The question addressed was at what pressure the mean nearest-neighbour distance of LiScS2 (R-3m) would be 2.4950 Å, with a tolerance of 0.0040 Å. It was answered by a series of PBEsol calculations in GPAW 26.7.0. Only the settings 0, 2, 4 and 8 GPa were accessible to the calculations.

The initial setting was 0 GPa, for which 2.5736 Å was obtained. The current value was too high, and because pressure usually brings the atoms closer together, the search turned to the side this implied. At 4 GPa the result was 2.5343 Å. From a linear estimate based on the last two runs, the target was expected at about 8.0 GPa. The next run, at 8 GPa, gave 2.4945 Å. The value was within the tolerance, so the search concluded after three runs.